I looked for the biaxial strain in its plane at which MoTe2 (single layer) has a minimum direct gap of 1.81 eV, within 0.03 eV. The runs used HSE06 in VASP. All crystal structures come from an earlier relaxation with PBE. We can only run it at -2.4, -1.2, 0, +1.2 and +2.4 %.

I began with a run at +2.4 %. It came out at 1.30 eV. Since the first setting sits at the edge of the range and fell short, only one direction is open. I ran +1.2 % next. The result is 1.41 eV. From the last two runs, a linear estimate gives roughly -3.2 %. So I ran -2.4 %, the nearest setting. That gave 1.80 eV. So -2.4 % does it, with 1.80 eV. In total I needed three runs.